At which biaxial strain in the (0001) plane does the in-plane stress of Ga4InN5 (R3m) reach -13.255 GPa, within 1.000 GPa? Calculations with LDA in VASP 6.6.1 are used to find out. Runs can be done only at -3, -1.5, +1.5 and +3 %, and at no other settings.

At -1.5 %, the first result is -6.357 GPa. The value so far is too high. Since more stretching needs more tensile stress, the next run uses -3 %, which gives -13.377 GPa. That falls within tolerance, which finishes the search in two runs.